The target is a minimum direct gap of 0.153 eV for InP (zinc blende), within 0.010 eV. We calculate with PBEsol in GPAW to locate the biaxial strain in the (001) plane that gives it. The structures come from a prior relaxation with PBE. Runs are available at -1, 0, +1 and +2 % and at no other setting.

At 0 %, the first calculation yields 0.377 eV.

The result is too high. One point does not fix the direction, so we test −1 %, which yields 0.397 eV.

The value moves away from the target, so the next run lies on the other side, at +2 %, and yields 0.152 eV.

The value is close enough to the target, so the search concludes after three runs.

Interpolating between the runs, we expect exactly 0.153 eV at about +1.99 %.

We collect all runs in the following table, in the order in which they are made.

```
strain (%)  minimum direct gap (eV)
0                             0.377
−1                            0.397
2                             0.152
```